## Screening of crystals that contain antimony by band gap

This section describes a search among 8 crystals that contain antimony for a band gap of 1.85 eV, with a tolerance of 0.07 eV. Calculations are performed with HSE06 in VASP, one candidate at a time. The crystal structures used here had been relaxed beforehand with PBEsol. Known values of the mean atomic mass for the candidates are collected in the table below.

```
candidate	structure	mean atomic mass (u)
NaSb	P2_1/c	72.4
Ca4SbPO	I4mm	47.0
InBSbP	Pmm2	69.6
In2BiSb	Pmm2	140.1
GeSb2Te2Se2	I-4m2	104.2
CuSbS2	P3m1	62.4
Al3SbAsP	Imm2	51.4
AlGa3SbP3	P3m1	56.4
```

For crystals that contain antimony, it is known from earlier results that a higher mean atomic mass is mostly accompanied by a smaller band gap. This trend is used to select the next candidate. The calculation of CuSbS2 is carried out first and gives 0.85 eV. A lower mean atomic mass is sought in the next candidate because the last result lies below the target. This leads to Ca4SbPO, with 47.0 u, which gives 1.86 eV. The search ends here, since this crystal reaches the target of 1.85 eV within the tolerance after two runs.